Pressure and the maximum atomic spin moment of SrRuO3 (cubic perovskite)

This entry tracks a search over pressure for SrRuO3 (cubic perovskite). The target is a maximum atomic spin moment of 0.507 μB within 0.010 μB, and each run uses PBEsol in the unnamed plane-wave code. We can run at 0, 2.5, 5 and 7.5 GPa, with nothing in between.

At 0 GPa, the first calculation returns 0.752 μB.

With the starting run at the edge of the range and its value too high, all remaining candidates lie on one side. Result for 5 GPa: 0.549 μB.

Not far enough yet. Continuing to 7.5 GPa yields 0.501 μB.

That is within tolerance, so the search stops here.